Using VASP with PBEsol, we search for the biaxial strain in the (100) plane that gives ZnH2SO5 (P-1) a volume per atom of 9.439 Å³, accepting any result within 0.020 Å³ of this value. Only the settings -3.6, -2.4, -1.2 and 0 % are admissible in the runs, which means that the search proceeds over these values alone.

At 0 %, the starting point of the search, the result is 9.711 Å³. As the current result is too high and stretching a crystal usually gives it more volume, the search continues on the side this indicates, with -1.2 %. That run gives 9.567 Å³. Drawing a straight line through the two most recent results, we estimate that the target is reached near -2.3 %. We therefore run at -2.4 %, the closest available setting, and obtain 9.431 Å³. This lies within the tolerance around the target of 9.439 Å³, so the search ends here after three runs.